# Finding a target band gap among crystals of space group P6_3/mmc

Which of 14 crystals of space group P6_3/mmc has a band gap of 1.128 eV, within 0.080 eV? The band gap is calculated with G0W0@PBE in VASP, one candidate at a time. All structures were first relaxed with PBEsol. Only then were the listed properties calculated, with a different method. Each candidate's mean atomic mass is known from the start and appears in the following table.

\begin{tabular}{lr}
\hline
candidate & mean atomic mass (u) \\
\hline
GaInO3 & 47 \\
LiTaS2 & 63 \\
MgMoN2 & 37 \\
LiGaC & 30 \\
BaLiAs & 73 \\
KLiS2 & 28 \\
Li3As & 24 \\
BaLiSb & 89 \\
K3Sb & 60 \\
TiO2 & 27 \\
AlInS3 & 48 \\
ScAuO2 & 68 \\
BaLiBi & 118 \\
LiTaTe2 & 111 \\
\hline
\end{tabular}

Within crystals of space group P6_3/mmc, the band gap has mostly been smaller where the mean atomic mass is higher, according to earlier results. This rule, limited to crystals of space group P6_3/mmc, steers the choice of candidates. The first calculation, for LiTaTe2, gives a band gap of 0.817 eV. Since the result lies below the target, we turn to a crystal with a lower mean atomic mass. This is BaLiSb, at 89 u, and it gives 1.105 eV. This is close enough to 1.128 eV, so this crystal is the answer to the search.